We search 14 crystals that contain copper for a bulk modulus of 141.73 GPa, allowing 5.00 GPa. The candidates are calculated one after another with PET-OMat-S, using UPET 0.3.1.

We begin from earlier calculations, which give the following formation energy for the candidates.

```
candidate            formation energy (eV/atom)
GaCu6Pt (P4/mmm)                        −0.1159
HfTiCuP3 (Pmm2)                         −0.6995
Li4CuAgBi2 (R3m)                        −0.3056
Ce4CdCu2Au (Pmmm)                       −0.2230
Co2Cu2Ag (R-3m)                          0.1633
Ga2CoCu (Pmn2_1)                        −0.1206
Co2Cu (I4/mmm)                           0.1034
VCu3SeS3 (R3m)                          −0.5873
CoCu4Ag2Rh (P4/nmm)                      0.2125
V2CuAuSe4 (P-6m2)                       −0.3806
Mn4AlCuSe8 (F-43m)                      −0.5019
Co2NiCuPt2 (Pmm2)                       −0.0593
NiCuAuPt (Pmm2)                         −0.0521
AlNiCu3 (R3m)                           −0.0127
```

In crystals that contain copper, as earlier results show, the bulk modulus is mostly higher where the formation energy is higher. This points to which candidate to take.

1. For the first candidate, V2CuAuSe4, the calculation gives 66.76 GPa.
2. Since the value is too low, we choose AlNiCu3, whose formation energy is higher, at −0.0127 eV/atom. Its result is 140.80 GPa.

No further crystals need to be checked, since this one is within the tolerance of the target.